Share of S replaced by Se required for a given band gap of LaSO (Cmce)

At which share of S replaced by Se does the band gap of LaSO (Cmce) equal 1.595 eV, within 0.070 eV? HSE06@PBE calculations in GPAW are used to answer this. The calculations used crystal structures relaxed with PBEsol. Runs are available at 0, 25, 50, 75 and 100 % and at no intermediate or further settings.

Starting at 50 %, the calculated value is 1.749 eV. The value is above the target, and the direction of change is not yet known, so a second run is done at 25 %, giving 1.998 eV. A linear estimate based on the last two runs gives 65 %. This is rounded to the nearest available setting, 75 %, which gives 1.406 eV. Since 50 % and 75 % are neighbours and their results bracket 1.595 eV without either falling within the tolerance, no setting satisfies the search. The nearest result, 1.749 eV, belongs to 50 %. By linear interpolation the target would be reached at about 61 %.